The question was which biaxial strain in the (001) plane brings the volume per atom of ZrPt3Si2Ge2 (Pm) to 17.22 Å³, give or take 0.02 Å³. I answered it with PBE runs in VASP 6.6.1. The calculations can only be done at -2, -1, 0, +1 and +2 %, so those are the values to pick from.

The first run, at +1 %, gave 17.45 Å³. We are too high at this point. It is known that stretching a crystal usually gives it more volume. That points to -1 %, which gives 17.22 Å³. This lies within the tolerance of the target. The search took two runs.